### Matching a wanted defect formation energy among oxygen vacancies

Among 10 oxygen vacancies, we look for one whose defect formation energy is 4.793 eV, give or take 0.100 eV, using PBE in VASP 6.6.1 to calculate one candidate after another.

Each candidate's maximum shift of a host atom has been calculated before. The values are as follows.

```
candidate	crystal structure	defect	max. shift of a host atom (Å)
MgZnH4O4	–	O vacancy (3-fold site), sheet, cell of 19 atoms	0.93
BaYCu2O5	P4/mmm	O vacancy (site 2 of 2), cell of 35 atoms	0.19
Sr2TiTaO6	P4/mmm	O vacancy (next to 1 Ta and 1 Ti), cell of 29 atoms	0.15
SiGeO4	Cmmm	O vacancy (next to 1 Ge and 2 Si), cell of 23 atoms	0.72
Ti3NbO8	P2/m	O vacancy (site 1 of 4), cell of 23 atoms	0.44
Al2GaInO6	Cm	O vacancy (next to 2 Al and 1 Ga), cell of 29 atoms	0.43
Li2V3MnO8	R3m	O vacancy (next to 1 Mn and 3 V), cell of 27 atoms	0.09
MgV2O6	C2/m	O vacancy (5-fold site), cell of 26 atoms	0.37
LuYO3	R32	O vacancy (site 2 of 2), cell of 29 atoms	0.07
PbTiO3	P4mm	O vacancy (2-fold site), +0.5% biaxial strain in the (001) plane, cell of 29 atoms	0.21
```

Within oxygen vacancies, earlier results link a larger maximum shift of a host atom to a lower defect formation energy in most cases. That link steers the choice.

The search starts with the O vacancy in SiGeO4, whose defect formation energy turns out to be 4.365 eV. The result is too low. Aiming higher, we pick a candidate with a smaller maximum shift of a host atom, namely the O vacancy in Al2GaInO6 with 0.43 Å, and obtain 4.617 eV. A straight line through the last two results puts the target at a maximum shift of a host atom of about 0.23 Å. Of the crystals left, the O vacancy in PbTiO3 comes nearest, at 0.21 Å, and gives 4.744 eV. The value lies within the tolerance, which makes this crystal the answer to the search.